# Finding the biaxial strain in the (001) plane that gives TaNbAl2O8 (Cm) a chosen volume per atom

Calculations with MACE-MPA-0+D3(BJ), run in MACE 0.3.16, can tell us at which biaxial strain in the (001) plane the volume per atom of TaNbAl2O8 (Cm) comes to 12.044 Å³, within a tolerance of 0.020 Å³. The calculations can only be carried out at a fixed set of settings, namely -1.5, -0.75, 0, +0.75 and +1.5 %.

The first run, at -1.5 %, gives 11.814 Å³. With the current result too low, physics offers a clear hint: stretching a crystal usually gives it more volume. Following that hint, the search moves to 0 %, which gives 12.055 Å³. This is close enough to the target of 12.044 Å³, so the search stops after two runs. An interpolation between the runs suggests that the value would be exactly 12.044 Å³ at about -0.068 %.